This search goes through 15 crystals of space group C2/c looking for a band gap of 3.552 eV within 0.200 eV. The band gap of each candidate comes from a separate SCAN calculation in VASP 6.6.1. The geometries going into these calculations come from a prior relaxation with PBEsol.

Each candidate's mean atomic mass is available from the outset and is listed below.

```
candidate,mean atomic mass (u)
NaLiV2O6,23
NaVO3,24
SbS2,62
LiAgPtH2,62
SbSe2,93
SrC2S2N2,29
YTaO4,56
HfTi2N3,53
TiTa2W,148
SbO2,51
Y2ZrO5,44
Sr2ScBiO6,53
GaAuO3,63
ZrTi2N3,38
ScTaO4,48
```

Previous results for crystals of space group C2/c show band gap mostly decreasing as mean atomic mass increases, so the candidates are chosen with that in mind. First up is SbSe2. The calculation gives a band gap of 0.332 eV. Below target. Going to a lower mean atomic mass, we calculate ZrTi2N3 (38 u) and get 0.000 eV. The rule of thumb did not hold for ZrTi2N3, whose result moved away from the target. So mean atomic mass alone does not decide it. Since we fell short, the next choice is NaLiV2O6, with a lower mean atomic mass of 23 u. Its result is 3.435 eV. This crystal meets the target within the tolerance. The search took three runs in total.